We look for the biaxial strain in the (10-10) plane that brings the Fermi velocity of TiS (NiAs type) to 2.84 ×10⁵ m/s, allowing a tolerance of 0.01 ×10⁵ m/s. The calculations use r2SCAN in VASP 6.6.1. Calculations are available only at -2.4, -1.6, -0.8 and 0 %, so the answer has to be one of these settings.

At 0 %, the starting point, the result is 2.75 ×10⁵ m/s. −1.6 % comes next, because the first run sat at an extreme of the range and fell short. It gives 2.84 ×10⁵ m/s. This is within the tolerance, so the search ends here.